### What biaxial strain in the (001) plane gives MnFeCoNi5 (Pmm2) the density we want?

We want the biaxial strain in the (001) plane at which MnFeCoNi5 (Pmm2) has a density of 8.365 g/cm³, to within 0.010 g/cm³, and we find it with MEAM calculations in LAMMPS 22 Jul 2025. The possible settings are 0, +1.2, +2.4 and +3.6 %. Runs at other values are not an option.

A first calculation at 0 % yields 8.532 g/cm³. With the current value too high, we can use a simple physical fact. Stretching a crystal usually lowers its density. Following this, the search moves to +1.2 % and obtains 8.443 g/cm³. Drawing a straight line through the last two results puts the target near +2.3 %. We take +2.4 %, the closest setting on offer, and get 8.360 g/cm³. That is within the tolerance, so the search ends here after three runs.